We want to find the biaxial strain in the (001) plane at which ZrO2 (Pca2_1) has a volume per atom of 11.52 Å³, give or take 0.03 Å³. The runs use PBEsol in Quantum ESPRESSO 7.5. The choice is limited to -2, -1, 0, +1 and +2 %. Runs at other settings are not possible.

The search begins at 0 %, with a result of 11.22 Å³. The result so far is too low, and stretching a crystal usually gives it more volume. On that basis the search continues with +2 %, which returns 11.54 Å³. This meets the target of 11.52 Å³ within the tolerance, so no further runs are needed.